Task: find, among 9 crystals with the fluorite structure, a crystal whose maximum zone-centre phonon frequency without LO shift is 901.2 cm⁻¹ (tolerance 30.0 cm⁻¹). Method: CHGNet 0.3.0, program: the chgnet package, one candidate per run.

The following table lists the volume per atom of each candidate, known from earlier calculations.

```json
[
  {"candidate": "TiF2", "volume per atom (Å³)": 11.6},
  {"candidate": "CoSi2", "volume per atom (Å³)": 12.9},
  {"candidate": "LuH2", "volume per atom (Å³)": 10.6},
  {"candidate": "VH2", "volume per atom (Å³)": 6.1},
  {"candidate": "TiH2", "volume per atom (Å³)": 7.2},
  {"candidate": "TiCl2", "volume per atom (Å³)": 19.8},
  {"candidate": "TaH2", "volume per atom (Å³)": 7.8},
  {"candidate": "NiSi2", "volume per atom (Å³)": 13.1},
  {"candidate": "ZrH2", "volume per atom (Å³)": 9.3}
]
```

Among crystals with the fluorite structure, a larger volume per atom has mostly gone with a lower maximum zone-centre phonon frequency without LO shift in earlier results. The search uses this as a guide.

For TaH2, the first candidate, the calculated maximum zone-centre phonon frequency without LO shift is 998.7 cm⁻¹. The last result is too high, so the next candidate has a larger volume per atom: ZrH2, with 9.3 Å³. It gives 901.6 cm⁻¹. The tolerance is met, and the search ends with this crystal.